The question is which biaxial strain in the (0001) plane brings the band gap of HfS2 (CdI2 type) to 0.59 eV, within 0.02 eV. Calculations with LDA in FLEUR answer it. All crystal structures come from an earlier relaxation with PBE+D3(BJ). Runs are possible only at -3.6, -2.4, -1.2 and 0 %.

The first run, at 0 %, gives 0.67 eV.

The first setting lay at the edge of the range. The resulting value was too high. The search could only continue in one direction. It continued with −2.4 %. The value there is 0.47 eV.

A straight line through the last two results points to roughly −1.0 %. The next run uses −1.2 %, the nearest setting. It yields 0.60 eV.

This matches the target within the tolerance. The search ends here.